Calculations with PBEsol in Quantum ESPRESSO determine the strain along [001] under uniaxial stress at which SiGeSn2O8 (Cmmm) has a uniaxial stress of 7.6 GPa, to within 0.8 GPa. Runs are available only at -2.4, -1.2, +1.2 and +2.4 %.

Run 1 at +1.2 % yields 3.9 GPa. Current result: too low. Because more stretching needs more tensile stress, the search moves to +2.4 %. Result: 7.6 GPa. The result lies within tolerance. Total: two runs.